Search over strain along [100] under uniaxial stress for a set minimum direct gap of HfPtS4 (P2/m)

Aim: find the strain along [100] under uniaxial stress at which HfPtS4 (P2/m) has a minimum direct gap of 0.950 eV (tolerance 0.003 eV). Method: PBE, run in CP2K 2026.2. All crystal structures had first been relaxed with PBE+D3(BJ). We are restricted to -2, -1, 0, +1 and +2 %. Any other setting cannot be run.

Starting at 0 % gives 0.940 eV. Since the value is too low and one run cannot show the trend, a run at +2 % follows. It gives 0.958 eV.

From a linear estimate the target lies at about +1.1 %. The run at +1 %, as near as is available, gives 0.950 eV. This is close enough to 0.950 eV, so the search ends here, after three runs.